**Finding the pressure that gives Li (bcc) a target lattice parameter a**

Using PBE in GPAW, I searched for the pressure that gives Li (bcc) a lattice parameter a of 3.31 Å, within 0.01 Å. I can give results for 0, 1, 2 and 4 GPa only, since these are the settings at which runs are possible.

The run at 0 GPa comes first and gives 3.44 Å. So far the result is too high, and pressure usually shortens the lattice parameters. I therefore tried 1 GPa next and got 3.36 Å. A straight line through the last two runs reaches the target at about 1.6 GPa. The nearest available setting is 2 GPa, which gives 3.31 Å. This result is within the tolerance, which ends the search after three runs.

I collect the runs from this section in the following table, in chronological order.

```
pressure (GPa)  a (Å)
0                3.44
1                3.36
2                3.31
```